Which of 14 crystals that contain magnesium has a formation energy of −1.875 eV/atom, within 0.080 eV/atom? This is answered by calculating the formation energy of one candidate at a time, with SevenNet-l3i5 in SevenNet.

For each candidate, the volume per atom is already known from previous calculations. These values are listed below.

| candidate | structure | volume per atom (Å³) |
|---|---|---|
| Mg2Zr3O8 | P6_3mc | 13.0 |
| CeLuMgGe2 | Cmmm | 22.7 |
| MgZnO2 | Pmm2 | 12.3 |
| MgZn3O4 | R-3m | 10.1 |
| Mg4AsBr5 | P-62m | 29.6 |
| Mg2HfTiO6 | Fm-3m | 12.4 |
| MgZnCdSe3 | P3m1 | 26.8 |
| MgZn2CdTe4 | P3m1 | 32.6 |
| Mg2ZrSnO6 | P4/mmm | 13.6 |
| MgZn7O8 | Cm | 12.4 |
| Ca4Mg3Ge4Pb | P-43m | 26.7 |
| MgPb2TeO6 | Fm-3m | 13.2 |
| SrMgTeO | Cmcm | 23.6 |
| MgZn2SeS2 | P3m1 | 22.3 |

For crystals that contain magnesium, the volume per atom and the formation energy have mostly risen together in earlier results. Those with a larger volume per atom tend to have a higher formation energy, and this guides the choice. First, Mg2HfTiO6 is calculated. Its formation energy is −2.554 eV/atom. To bring the result up, the search picks a crystal with a larger volume per atom: MgZn2SeS2 (22.3 Å³). It gives −0.970 eV/atom. That is above the target. The next candidate therefore has a smaller volume per atom: Mg2Zr3O8, at 13.0 Å³, which gives −3.040 eV/atom. The last result is too low, so a crystal with a larger volume per atom is next: Mg2ZrSnO6, whose volume per atom is 13.6 Å³. It gives −1.953 eV/atom. This is the crystal that was looked for, found after four runs.